Screening crystals that contain sodium for a target maximum zone-centre phonon frequency without LO shift

Target: a maximum zone-centre phonon frequency without LO shift of 311.5 cm⁻¹, within 20.0 cm⁻¹, among 10 crystals that contain sodium. Calculations run one candidate at a time, with PET-OMat-S in UPET 0.3.1.

Each candidate and its mean nearest-neighbour distance, computed earlier:

```
candidate  structure  mean nearest-neighbour distance (Å)
NaRhO2         Fd-3m                                 2.16
Na2CoRuO4       C2/m                                 2.12
NaBiTe2       P4/mmm                                 3.12
Cs2NaMoF6      Fm-3m                                 2.36
Na2HfWO6          C2                                 2.05
Na6VWO8           P2                                 2.07
Na3P           Fm-3m                                 3.03
Na2Be3S4       P-6m2                                 2.22
Na2CaIN       P4/mmm                                 2.63
Na2HgO2       I4/mmm                                 2.15
```

Among crystals that contain sodium, a larger mean nearest-neighbour distance has mostly gone with a lower maximum zone-centre phonon frequency without LO shift in earlier results, so that guides which candidate to try.

Starting with Na6VWO8: 733.1 cm⁻¹. The value lies above the target. A larger mean nearest-neighbour distance is called for, and Na2CaIN, at 2.63 Å, gives 319.6 cm⁻¹. That matches the target of 311.5 cm⁻¹ within the tolerance. Search done after two runs.